The target is a formation energy of −1.48 eV/atom, within 0.03 eV/atom. The candidates are 12 crystals that contain ruthenium. They are calculated one after the other with PBE in CP2K.

For each candidate, the mean nearest-neighbour distance is known from earlier calculations. The table shows these values.

| candidate | structure | mean nearest-neighbour distance (Å) |
|---|---|---|
| Hf3Ru3BiAsP | P-6 | 2.576 |
| CoNiRuSi6 | I4mm | 2.346 |
| Ir3Ru2Si10 | I4/mmm | 2.472 |
| RuWO4 | Pmmm | 1.958 |
| RuOs3GeSn3 | P1 | 2.586 |
| Ru3Te5Se | Cm | 2.615 |
| SrPtRu | Imma | 2.831 |
| RuWSi | P-62m | 2.448 |
| RuWMo2 | Heusler | 2.719 |
| Al2CoRu | Heusler | 2.544 |
| NiPd2RuSi4 | Pm | 2.391 |
| Ta4Al11Ru | C222 | 2.716 |

For crystals that contain ruthenium, mean nearest-neighbour distance and formation energy mostly rise together in earlier results. A larger mean nearest-neighbour distance thus points to a higher formation energy. This rule is limited to crystals that contain ruthenium.

The first candidate is SrPtRu. Its formation energy comes out at −0.25 eV/atom. Since the result is too high, the next choice is CoNiRuSi6, with a smaller mean nearest-neighbour distance of 2.346 Å. The calculation gives −0.32 eV/atom. This is too high. The next candidate should have a smaller mean nearest-neighbour distance. RuWO4, at 1.958 Å, gives −1.49 eV/atom. Its result lies within the tolerance of the target value, −1.48 eV/atom. This crystal is the one sought.